Effective electron mass among crystals of four elements

Search among 12 crystals of four elements for an effective electron mass of 0.041 mₑ, within 0.010 mₑ. Each effective electron mass is calculated separately, with PBEsol+D3 in GPAW 26.7.0. The crystal structures were relaxed beforehand with a different method, PBEsol.

Below is the band gap for each candidate, taken from earlier calculations.

| candidate | structure | band gap (eV) |
|---|---|---|
| RbLaSn2O6 | P4/mmm | 1.34 |
| MgZnHgTe3 | Imm2 | 0.69 |
| Mg3ZnS2O2 | Cmmm | 2.17 |
| Mg3Zn2CdTe6 | P31m | 1.31 |
| SiSn3Se4S4 | P1 | 1.58 |
| AlGaHgSe4 | I-4 | 1.35 |
| Si2GeSnO8 | Cmm2 | 2.40 |
| Cs2InAgF6 | Fm-3m | 1.86 |
| Rb2InAgF6 | Fm-3m | 1.52 |
| AlGaInAs3 | Imm2 | 0.48 |
| Na2ZnGeO4 | C222_1 | 2.62 |
| Al2InAsP2 | P3m1 | 1.26 |

In crystals of four elements, the effective electron mass is mostly larger where the band gap is larger. Earlier results show this, and we use it to choose. For Rb2InAgF6, the first candidate, the calculation gives 0.446 mₑ. The last result is too high. So a crystal with a smaller band gap is next: AlGaInAs3, with 0.48 eV. It gives 0.038 mₑ. This is the crystal that was sought.